To establish the shear strain between [0001] and [1-100] that gives GaN (wurtzite) a band gap of 2.18 eV (tolerance 0.01 eV), a series of r2SCAN calculations was performed with VASP 6.6.1. Runs are available at 0, +1.5, +3 and +4.5 % and at no other settings.

An initial calculation at 0 % returned 2.30 eV. An extreme setting was used for the first run, and its value exceeded the target. The remaining candidates therefore all lay to one side of it. Moving to +3 % gave 2.23 eV. A linear estimate based on the last two runs places the target near +5.1 %. We therefore calculated at +4.5 %, the closest available setting, and obtained 2.18 eV. The result is within the tolerance, and no further runs were needed. In total the search took three runs.